We have 13 crystals that contain selenium and want one with a band gap of 4.468 eV, give or take 0.100 eV. Each candidate gets its own HSE06+D3 calculation in VASP 6.6.1.

The following table collects the mean nearest-neighbour distance of each candidate, as known from earlier calculations.

| candidate | structure | mean nearest-neighbour distance (Å) |
|---|---|---|
| Bi6Te3Se4S2 | C2/m | 2.86 |
| SeC | Pnma | 1.66 |
| Ga2Se5 | C2/m | 2.42 |
| P4Se3S3 | P2_1 | 2.16 |
| SbAs3Te4Se2 | Pm | 2.76 |
| Mg2Al2Se5 | P-3m1 | 2.45 |
| HgSe | Pnma | 2.48 |
| Si4Se7S | P3m1 | 2.40 |
| In4Sb4Se3S | Cm | 2.66 |
| As2Se3 | Pnma | 2.41 |
| ZrSe3 | P2_1/m | 2.53 |
| H4SeCN2 | P-42_1m | 1.16 |
| InBiSe3 | R3m | 2.78 |

Earlier data on crystals that contain selenium suggest that the mean nearest-neighbour distance and the band gap move apart: a larger mean nearest-neighbour distance mostly comes with a smaller band gap. The choice of candidates follows this.

1. First up is ZrSe3, yielding 1.178 eV.
2. That is too low, so we pick a crystal with a smaller mean nearest-neighbour distance: H4SeCN2, with 1.16 Å. It gives 4.503 eV.

That matches the target of 4.468 eV, and the search ends after two runs.